Which share of Al replaced by In gives AlSb (zinc blende) a band gap of 1.3 eV? A deviation of up to 0.1 eV is accepted. The band gap is calculated with PBE in SIESTA. Calculations can be done for 0, 25, 50 and 75 % and for no other setting.

At 75 %, the result is 0.0 eV. The value from the first run is too low. That run used an extreme setting, so every remaining setting lies on one side. We try 50 % next and get 0.3 eV. That is closer, yet still short of the target. So we continue to 25 % and get 0.8 eV. The value is still short of the target, though moving the right way. The next run, at 0 %, gives 1.3 eV. That is within the tolerance, so no further run is needed. Total: four runs.